**Adjusting the share of Al replaced by Ga to set the lattice parameter c of Sc4Al3InN8 (P2/m)**

The question here is at which share of Al replaced by Ga the lattice parameter c of Sc4Al3InN8 (P2/m) reaches 10.2703 Å, within 0.0090 Å. We answer it with r2SCAN calculations in the unnamed plane-wave code. Only the settings 0, 33.3, 66.7 and 100 % can be computed, and the search is restricted to these values.

The search begins at 66.7 %, with a result of 10.3456 Å. The value is above the target. With only one point we cannot tell the direction, so we try 33.3 % next and get 10.3020 Å. The last two points, joined by a straight line, suggest about 9 %. We take the nearest available setting, 0 %, which gives 10.2686 Å. This is within the tolerance, so the search ends here.

For reference, every run is collected in the following table in the order it was carried out.

| share replaced (%) | c (Å) |
|---|---|
| 66.7 | 10.3456 |
| 33.3 | 10.3020 |
| 0 | 10.2686 |